# Exercise: adjusting the strain along [001] under uniaxial stress to set the mean nearest-neighbour distance of Cd8TeSe3S4 (Pm)

At what strain along [001] under uniaxial stress does the mean nearest-neighbour distance of Cd8TeSe3S4 (Pm) reach 2.5879 Å, to within 0.0004 Å? We answer this with calculations using MACE-MPA-0+D3(BJ) in MACE. Calculations are possible at -1, 0, +1 and +2 %, but not at any setting in between.

A first run at 0 % yields 2.5850 Å. Our value is too low. It is known that stretching a crystal usually moves its atoms apart, so the search continues with +2 %. This gives 2.5906 Å. A straight line through the last two runs reaches the target at about +1.0 %. The nearest available setting is +1 %, which gives 2.5877 Å. As this falls within the tolerance, we stop the search, having made three runs in total.